Search across 10 crystals of three elements. Target band gap: 4.76 eV ± 0.20 eV. Each candidate is run with WC in Quantum ESPRESSO 7.5. Geometry came from a prior r2SCAN+D3(BJ) relaxation.

The table lists the known mean atomic mass of each candidate.

```
candidate  structure  mean atomic mass (u)
CSO              R3m                  20.0
CdH2O2         P-3m1                  29.3
HfSeS           C2/m                  96.5
CuSnO2          P4mm                  53.6
NbWS4             Cm                  67.5
MgSnO2          P4mm                  43.8
NbBiC2        P6_3mc                  81.5
SeCO             R3m                  35.7
NbSi2Bi       P6_3mc                  89.5
TeCO             R3m                  51.9
```

Guide for the selection: in earlier results for crystals of three elements, mean atomic masses and band gaps mostly move in opposite directions.

SeCO is run first and gives 3.94 eV.

Result too low. Next candidate CSO, mean atomic mass 20.0 u, lower than before. Result 4.67 eV.

This crystal is the one the search was looking for.